Using PBEsol in VASP, we calculate the minimum optical phonon frequency of 12 crystals of space group R3 one after the other until one reaches 94.17 cm⁻¹ within 5.00 cm⁻¹.

The starting point is the bulk modulus of each candidate, which earlier calculations supply as follows.

```
candidate,bulk modulus (GPa)
Al5GaN6,200.15
LuAlIn2O6,173.79
Co3PdSi4,223.59
HfZn2GeO6,212.15
Sc2SnPbO6,147.02
ScAl2InS6,91.54
Zr3Si3N8,159.07
Mg2SiGeO6,189.20
ZnCdSi2O6,140.73
Y2GaInO6,162.35
Sc3BiO6,156.99
TiPbBi2O6,85.85
```

Earlier results for crystals of space group R3 show that those with a higher bulk modulus mostly have a higher minimum optical phonon frequency. This guides the choice of candidates.

A first calculation, for LuAlIn2O6, returns 132.89 cm⁻¹. Since the result exceeds the target, the next candidate has a lower bulk modulus. We take ZnCdSi2O6 (140.73 GPa) and find 104.17 cm⁻¹. We are above the target and move to ScAl2InS6, whose bulk modulus of 91.54 GPa is lower. This gives 94.85 cm⁻¹. This is the crystal the search looks for, and the search ends after three runs.